Which of the crystals of space group C2/m reaches a wanted maximum zone-centre phonon frequency without LO shift

Using PET-OMat-S in UPET, I calculate the maximum zone-centre phonon frequency without LO shift of 11 crystals of space group C2/m one at a time until one gives 303 cm⁻¹ within 20 cm⁻¹.

The table gives the mean nearest-neighbour distance of each candidate, taken from earlier calculations.

```json
[
  {"candidate": "Al3Ni2Cu3", "mean nearest-neighbour distance (Å)": 2.415},
  {"candidate": "Zn6Se5S", "mean nearest-neighbour distance (Å)": 2.609},
  {"candidate": "FeNiB8", "mean nearest-neighbour distance (Å)": 1.765},
  {"candidate": "Sc3In2N5", "mean nearest-neighbour distance (Å)": 2.259},
  {"candidate": "Ti3Cr2N5", "mean nearest-neighbour distance (Å)": 2.041},
  {"candidate": "MnNiSb6", "mean nearest-neighbour distance (Å)": 2.581},
  {"candidate": "Cd4Co3", "mean nearest-neighbour distance (Å)": 2.583},
  {"candidate": "Ni3RuSi8", "mean nearest-neighbour distance (Å)": 2.361},
  {"candidate": "Y2ScAl2N5", "mean nearest-neighbour distance (Å)": 2.102},
  {"candidate": "TiW4", "mean nearest-neighbour distance (Å)": 2.733},
  {"candidate": "FeCo2Pt", "mean nearest-neighbour distance (Å)": 2.492}
]
```

In earlier results for crystals of space group C2/m, the maximum zone-centre phonon frequency without LO shift mostly falls as the mean nearest-neighbour distance rises, so a larger mean nearest-neighbour distance points to a lower maximum zone-centre phonon frequency without LO shift. I picked candidates on that basis. I start with FeCo2Pt, whose maximum zone-centre phonon frequency without LO shift comes out at 264 cm⁻¹. The last result falls short, so I turn to Ni3RuSi8, whose mean nearest-neighbour distance of 2.361 Å is smaller. This gives 387 cm⁻¹. A straight line through the last two results puts the target at a mean nearest-neighbour distance of about 2.450 Å. Of the remaining candidates, Al3Ni2Cu3 comes nearest (2.415 Å), and it gives 373 cm⁻¹. The search ends here with no match. Judging by what I have computed and by the rule I followed, the mean nearest-neighbour distance should lie between 2.415 Å and 2.492 Å. Among the candidates I have not yet tried, none lies there. Of all the crystals I did compute, FeCo2Pt came closest, with 264 cm⁻¹.